Using HSE06@PBE in GPAW, we search for the pressure that gives WMoTeSe3 (P3m1) a minimum direct gap of 1.849 eV, within 0.006 eV. The calculations used crystal structures that had been relaxed beforehand with PBE+D3(BJ). The choice is limited to 0, 1.5, 3 and 4.5 GPa, because runs were possible only at these settings.

Starting at 0 GPa gives a value of 1.900 eV. With the first run at the limit of the range and its value too high, only the settings on the far side were left to try. 3 GPa came next and gave 1.813 eV. From a straight line through the last two runs, the target should be reached near 1.8 GPa. The run at 1.5 GPa, the nearest available setting, gives 1.853 eV. This is within the tolerance, so the search ended after three runs.